I searched for the share of O replaced by S that gave CaIrO3 (Cmcm) a mean nearest-neighbour distance of 2.474 Å within 0.020 Å, calculating each setting with PBE in CP2K. Only the settings 0, 16.7, 66.7, 83.3 and 100 % were available for runs, so I could not check anything in between.

Starting at 66.7 %, I got 2.275 Å.

This was too low. With only one result I could not tell which way to move, so the second run was at 0 %, giving 2.084 Å.

The result moved the wrong way, so the next setting was 100 %, on the opposite side. It gave 2.485 Å.

With that run inside the tolerance, the search was complete after three runs.

By interpolation between the runs, the value of exactly 2.474 Å corresponded to roughly 98.3 %.